Screening crystals of space group P3m1 for a wanted effective electron mass

Out of 10 crystals of space group P3m1, we want the one with an effective electron mass of 0.07 mₑ within 0.01 mₑ. The effective electron mass comes from RPBE calculations in SIESTA, done candidate by candidate. The atomic positions and cell shapes used here were obtained earlier with PBEsol.

From earlier calculations we already know the minimum direct gap of every candidate. Here they are:

\begin{tabular}{lr}
\hline
candidate & minimum direct gap (eV) \\
\hline
ZnS & 2.73 \\
Al5InN6 & 1.63 \\
Ga3In2BN6 & 0.84 \\
Si4PbC5 & 1.41 \\
AlGaIn4N6 & 0.36 \\
Zn4Cd4Te7Se & 1.19 \\
YGa3In2N6 & 0.76 \\
Mg4Cd4Te7Se & 1.51 \\
AlGaIn4P6 & 0.73 \\
ScGa3In2N6 & 0.87 \\
\hline
\end{tabular}

To pick candidates we lean on earlier results for crystals of space group P3m1: those with a larger minimum direct gap mostly have a larger effective electron mass. The first candidate is Al5InN6. Its effective electron mass comes out as 0.41 mₑ. That is too high, so next we take a crystal with a smaller minimum direct gap: AlGaIn4N6, whose minimum direct gap is 0.36 eV. It gives 0.07 mₑ. That is within the tolerance, so this is the crystal we were looking for.